**ZnPt (P4/mmm): finding the pressure that gives a chosen minimum optical phonon frequency**

The task is to find the pressure that gives ZnPt (P4/mmm) a minimum optical phonon frequency of 179 cm⁻¹, to within 1 cm⁻¹. The minimum optical phonon frequency is calculated with LDA in GPAW. Runs are possible at 0, 2.5, 5 and 7.5 GPa and at no other setting.

A first calculation at 0 GPa gives 164 cm⁻¹. The opening run sat at one end of the range of settings. Its value is too low. This leaves only the settings on one side. The search continues with 5 GPa, which yields 174 cm⁻¹. A linear estimate from the last two runs puts the target near 7.5 GPa. We run at 7.5 GPa, the closest available setting, and obtain 179 cm⁻¹. The result falls within the tolerance around the target. The search is complete after three runs.

The table below lists all runs described above in the order in which they were made.

```
pressure (GPa),min. optical phonon at Γ (cm⁻¹)
0,164
5,174
7.5,179
```